This search looks for the pressure that gives Cs2AgBiBr6 (Fm-3m) a maximum zone-centre phonon frequency without LO shift of 215.2 cm⁻¹, allowing 2.0 cm⁻¹. All runs are done in VASP 6.6.1 with PBEsol. The available settings are restricted to 0, 1, 2 and 4 GPa.

Run 1 is made at 1 GPa. Result: 186.4 cm⁻¹.

Below target. To find the direction, the next run is made at 0 GPa, which gives 175.1 cm⁻¹.

A straight line through the two latest results gives about 3.5 GPa. The nearest setting that can be used is 4 GPa. It gives 214.3 cm⁻¹.

That lies within the tolerance, so no further run is needed. Total: three runs.